Using PBEsol in VASP, I searched for the strain along [001] under uniaxial stress at which the maximum atomic spin moment of AlCoNiPt (Pmmm) equals 1.25 μB, within a tolerance of 0.01 μB. The calculations can only be carried out at -2, -1, 0, +1 and +2 %, so the answer is limited to these settings.

The starting point was -1 %, where the result was 1.20 μB. Since the value was too low and the direction was not yet known, I made a second run at -2 %, obtaining 1.17 μB. The last two runs, joined by a straight line, suggest about +0.7 %. At +1 %, the nearest setting available, the result was 1.25 μB. As this is within the tolerance, no further runs were needed. The search took three runs in total.

I have collected all of these runs in the following table, in chronological order.

```
strain (%)  max. spin moment of an atom (μB)
-1                                      1.20
-2                                      1.17
1                                       1.25
```